Goal: find, among 11 crystals that contain lanthanum, a crystal whose volume per atom is within 0.200 Å³ of 19.248 Å³. The volume per atom of each candidate is calculated separately with SevenNet-0 in SevenNet.

Already available is the mean atomic mass of every candidate, as shown below.

| candidate | structure | mean atomic mass (u) |
|---|---|---|
| LaLuTa2O8 | C2 | 67 |
| LaAlO3 | R-3 | 43 |
| La2Ti2O7 | Cmc2_1 | 44 |
| La2Cu2PbO6 | I4/mmm | 64 |
| Sr2LaTaO6 | P4/mmm | 59 |
| LaRu2Ge2 | I4/mmm | 97 |
| LaF3 | Fm-3m | 49 |
| LaTaO4 | Cmc2_1 | 64 |
| LaScAl2O6 | Imm2 | 33 |
| LaLuAl2O6 | R32 | 46 |
| La3NbO7 | Cmmm | 57 |

Within crystals that contain lanthanum, earlier results link a higher mean atomic mass to a larger volume per atom in most cases. Candidates are chosen with this in mind. We start with La2Ti2O7: 13.068 Å³. The result falls short of the target. Moving to a higher mean atomic mass, we take LaRu2Ge2 (97 u), which gives 19.151 Å³. This crystal fits the requirement within the tolerance, which completes the search after two runs.